Calculations with PBE in VASP are carried out on 12 crystals of space group I-4m2 that contain ruthenium, one at a time, to find one with a lattice parameter a of 3.7795 Å, within 0.0100 Å.

The mean atomic mass is already known for each candidate and is listed in the following table.

| candidate | mean atomic mass (u) |
|---|---|
| LaPdRuSn2 | 116.76 |
| CeFeRuP2 | 71.80 |
| NbAlAgRu | 82.21 |
| BaCuRuAs2 | 90.36 |
| TiPtRuSi2 | 80.04 |
| GdNiRuSi2 | 74.64 |
| TiAlAgRu | 70.95 |
| TiAgRu2 | 89.47 |
| HfPtRuSi2 | 106.16 |
| HfNiRuSi2 | 78.88 |
| ZrPdRuSi2 | 70.98 |
| ZrPtRuSi2 | 88.71 |

Earlier results for crystals of space group I-4m2 that contain ruthenium show that those with a higher mean atomic mass mostly have a larger lattice parameter a. This relation is used to guide the choice of candidates.

Starting with CeFeRuP2, the result obtained is 3.9657 Å. The value lies above the target. The search therefore moves to TiAlAgRu, whose mean atomic mass of 70.95 u is lower, and obtains 3.7762 Å. The value agrees with the target of 3.7795 Å within the tolerance, so this crystal is the one being looked for.